**Selection by ionisation energy among films with (11-20) faces**

Of 8 films with (11-20) faces, the one whose ionisation energy equals 5.751 eV to within 0.040 eV is to be identified. Calculations are done singly, with PW91 using SIESTA.

The table below lists the band gap of the candidates, taken from previous calculations.

```
candidate        crystal structure                    film  band gap (eV)
MgZnO2(11-20)                 P3m1                   9.9 Å            2.1
MgTe(11-20)               wurtzite                   6.8 Å            2.8
Mg2TeSe(11-20)                   –  9 Å, Se at the surface            2.7
Cd2SeS(11-20)                 R-3m                   8.0 Å            0.3
Mg2TeS(11-20)                    –   9 Å, S at the surface            2.8
In2PN(11-20)                  P3m1                   3.9 Å            1.6
SiGe2Pb3(11-20)               P3m1                   4.5 Å            0.4
GaInN2(11-20)                    –  8 Å, In at the surface            0.8
```

For films with (11-20) faces, previous results indicate that the ionisation energy is mostly higher when the band gap is larger. This is used to order the candidates.

The first calculation, for In2PN(11-20), yielded 5.364 eV. As the value is too low, the search moved to a larger band gap, choosing MgZnO2(11-20) (2.1 eV). The calculation gave 5.755 eV. This identifies the crystal in question, and no further candidates were examined.